Task: among 8 films that contain sulfur, find one with an electron affinity of 4.977 eV ± 0.030 eV. Candidates are calculated one by one with r2SCAN+SOC in the unnamed code. The crystal structures had been relaxed beforehand with r2SCAN.

For reference, the band gap of each candidate, known from previous calculations, is tabulated here.

\begin{tabular}{lrrr}
\hline
candidate & crystal structure & film & band gap (eV) \\
\hline
HgGeS(11-20) & P3m1 & 5.3 Å & 1.3 \\
CuAsS(100) & Pnma & 5.6 Å & 0.5 \\
LaHS(100) & P4/nmm & 16.3 Å & 0.9 \\
InCdSbS(11-20) & R3m & 6.6 Å & 1.4 \\
Cu2GeS3(100) & Imm2 & 7.5 Å & 0.3 \\
Ag2S(100) & P4\_32\_12 & 4.5 Å & 0.8 \\
InBiS2(010) & P2\_1/m & 11.1 Å & 0.6 \\
CuSiAsS(11-20) & R3m & 3.8 Å & 1.5 \\
\hline
\end{tabular}

The selection was guided by earlier results for films that contain sulfur, according to which those with a larger band gap mostly have a smaller electron affinity.

The first candidate is Ag2S(100). Its electron affinity comes out as 4.300 eV.

To raise the value, Cu2GeS3(100) is calculated (band gap 0.3 eV, smaller): 4.963 eV.

This crystal is the one sought, and the search ends here.